Which of 11 crystals of space group P3m1 has an effective electron mass of 0.39 mₑ within 0.02 mₑ? Candidates are calculated one at a time with GLLB-SC in GPAW. The crystal structures were relaxed beforehand with a different method, PBEsol.

Candidate minimum direct gaps from earlier calculations are tabulated below.

\begin{tabular}{lr}
\hline
candidate & minimum direct gap (eV) \\
\hline
Pb6Te3Se2S & 1.6 \\
MgZn5Se6 & 2.5 \\
ZnSiN2 & 1.9 \\
ScGaN2 & 3.9 \\
ZnCd3Te4 & 1.4 \\
AlGa2P3 & 3.1 \\
Zn4SeS3 & 2.9 \\
MgZnCd2S4 & 3.0 \\
MgCd3TeSe3 & 1.6 \\
Ca2AsCl & 3.7 \\
ScAl2N3 & 5.5 \\
\hline
\end{tabular}

Guide for crystals of space group P3m1: a larger minimum direct gap mostly means a larger effective electron mass, according to earlier results.

The search starts with MgZn5Se6, which gives 0.13 mₑ. To raise the value, a crystal with a larger minimum direct gap is taken: Ca2AsCl, at 3.7 eV. Its result is 0.73 mₑ. By a linear estimate from the last two results, the target lies at a minimum direct gap near 3.0 eV. MgZnCd2S4, at 3.0 eV, is the closest remaining candidate and gives 0.21 mₑ. Joining the last two results by a straight line gives a minimum direct gap of roughly 3.2 eV for the target. The closest candidate left is AlGa2P3, with 3.1 eV. It gives 0.39 mₑ. This crystal satisfies the requirement, so no further candidates are checked. Total: four runs.